## Determination of the pressure at which HfTiO4 (P-4m2) attains a target band gap

The question addressed was at which pressure the band gap of HfTiO4 (P-4m2) attains 4.630 eV, within 0.008 eV. It was answered by PBE0 calculations performed with VASP. The geometries used were obtained from a preceding relaxation with PBE. No runs can be carried out except at 0, 5, 10 and 20 GPa.

Initially, 0 GPa was used, and 4.578 eV was obtained. A value below the target was obtained in the first run, which used a setting at one end of the range. The search is therefore continued on the one remaining side, with 5 GPa. The result is 4.615 eV. The previous change proved too small. Proceeding in the same direction, a run at 20 GPa was carried out and yielded 4.723 eV. As the results at 5 GPa and 20 GPa enclose the target, a run at 10 GPa was carried out next. The result was 4.654 eV. No setting reaches the target within the tolerance. The target of 4.630 eV lies between the results for the neighbouring settings 5 GPa and 10 GPa, but neither result is close enough. The closest is obtained with 5 GPa, at 4.615 eV. A straight line between the two results reaches the target at about 6.9 GPa.

All runs described above are listed in the table below in the order in which they were performed.

```
pressure (GPa)  band gap (eV)
0                       4.578
5                       4.615
20                      4.723
10                      4.654
```